**Finding the share of Na replaced by K that gives Na2O (antifluorite) the wanted mean nearest-neighbour distance**

I want to find the share of Na replaced by K at which Na2O (antifluorite) has a mean nearest-neighbour distance of 2.5533 Å, to within 0.0200 Å. The runs use PET-OMAD-S in UPET. The setup allows runs at 0, 25, 62.5, 87.5 and 100 %, with no settings in between or beyond these.

Starting at 100 %, the calculation gives 2.7420 Å.

The value from the first run, taken at an end of the range, was too high. The settings left to try all lie on the same side of it. Of these, 87.5 % is next, with a result of 2.6843 Å.

A linear estimate from the last two points puts the target near 59 %. I run at 62.5 %, the closest setting, and get 2.6167 Å.

A straight line through the last two runs reaches the target at about 39 %. The nearest available setting is 25 %, which gives 2.5128 Å.

Between 25 % and 62.5 % the result passes the target of 2.5533 Å, but neither of these two neighbouring settings lands within the tolerance. The nearest result is 2.5128 Å, from 25 %. A straight-line estimate puts the target at about 40 %.